The aim is to find, among 9 crystals of space group Cm, one whose band gap equals 0.83 eV within 0.03 eV. Candidates are calculated one at a time with PBEsol, using CP2K. The calculations start from structures previously relaxed with PBE+D3(BJ). Below, each candidate is listed with its known mean atomic mass.

| candidate | mean atomic mass (u) |
|---|---|
| W4Se3S5 | 94.38 |
| NbWMoS6 | 62.78 |
| Mo4Se7S | 80.72 |
| W2MoS6 | 72.89 |
| W2Mo2Se7S | 95.37 |
| W4Te3Se5 | 126.08 |
| WMoTe2S2 | 99.85 |
| NbWS4 | 67.50 |
| NbAsS4 | 49.34 |

For crystals of space group Cm, earlier results indicate that the band gap is mostly larger where the mean atomic mass is higher. This trend guides the search.

We start with Mo4Se7S, which gives 0.68 eV. The value is too low. We therefore turn to W4Se3S5, whose mean atomic mass is higher at 94.38 u, and obtain 0.81 eV. The search ends with W4Se3S5, whose result of 0.81 eV agrees with 0.83 eV within the tolerance.